The mean nearest-neighbour distance of GaS (single layer) as a function of share of Ga replaced by In: locating a target value

Using PET-MAD-S 1.6 in UPET 0.3.1, we search for the share of Ga replaced by In at which the mean nearest-neighbour distance of GaS (single layer) equals 2.53 Å, give or take 0.01 Å. Since calculations could be done at 0, 25, 50, 75 and 100 % only, the question must be answered among these values.

A first calculation at 75 % yields 2.45 Å. Too low so far. Since one run alone does not show which way to go, a second one follows at 25 %, yielding 2.36 Å.

That moved us away from the target, so we go to the other side, to 100 %, and obtain 2.53 Å. The result is therefore acceptable and no further runs are needed.